# Matching a required electron affinity within films with (110) faces that contain oxygen

Which of 8 films with (110) faces that contain oxygen has an electron affinity of 3.69 eV, within 0.20 eV? The electron affinity is calculated with HSE06 in VASP 6.6.1, one candidate at a time. The crystal structures had been relaxed with r2SCAN before these calculations.

Values of the band gap, taken from earlier calculations, are listed for all candidates.

| candidate | crystal structure | film | band gap (eV) |
|---|---|---|---|
| SnSiO4(110) | C222_1 | 15.4 Å | 4.409 |
| GeO2(110) | rutile | 15.6 Å | 3.352 |
| Ag2O3(110) | Fdd2 | 12.1 Å | 0.899 |
| K2O(110) | antifluorite | 4.5 Å | 1.706 |
| ThSiO4(110) | I4_1/amd | 7.6 Å | 5.672 |
| AuO(110) | P2_1/c | 7.8 Å | 0.728 |
| TiO2(110) | I4_1/amd | 4.0 Å | 3.443 |
| ScAsO4(110) | I4_1/amd | 7.1 Å | 5.216 |

Among films with (110) faces that contain oxygen, those with a larger band gap have mostly had a smaller electron affinity in earlier results, and the search uses this.

The search starts with SnSiO4(110), which gives 5.14 eV. The value lies above the target, so ThSiO4(110) is chosen for its larger band gap, 5.672 eV. It yields 2.38 eV. Following a linear estimate, the target should lie at a band gap of about 5.073 eV. No remaining crystal is closer to this than ScAsO4(110), at 5.216 eV. Its result is 3.79 eV. This meets the target within the tolerance, so the search ends here with this crystal.